Finding the pressure that gives NbVSiN (R3m) a target density

The search looks for the pressure that brings the density of NbVSiN (R3m) to 6.25 g/cm³ within 0.01 g/cm³, using r2SCAN calculations in VASP 6.6.1. Runs are possible only at 0, 1.5, 3, 4.5 and 6 GPa.

At 4.5 GPa, the first calculation gives 6.30 g/cm³. The current value is too high. Since pressure raises the density, the next run uses 1.5 GPa, which gives 6.20 g/cm³. Drawing a straight line through the last two runs puts the target at about 3.0 GPa. The run at 3 GPa, nearest to it, gives 6.25 g/cm³. This meets the target 6.25 g/cm³ within the tolerance. The search ends here, after three runs.

All runs from the steps above are collected here in the order of execution.

| pressure (GPa) | density (g/cm³) |
|---|---|
| 4.5 | 6.30 |
| 1.5 | 6.20 |
| 3 | 6.25 |